Finding the biaxial strain in the (010) plane that gives SrGa2In2 (Imm2) a set density

Using SevenNet-l3i5 in SevenNet 0.13.0, we searched for the biaxial strain in the (010) plane giving a density of 5.91 g/cm³ for SrGa2In2 (Imm2), to within 0.01 g/cm³. The available runs covered -2.4, -1.6, -0.8 and 0 % and no other settings.

The search began at 0 %, with a result of 5.86 g/cm³. So far the value had been too low. As stretching a crystal usually lowers its density, the search continued at -1.6 %, where the result was 5.91 g/cm³. It was within the tolerance, so the search stopped there.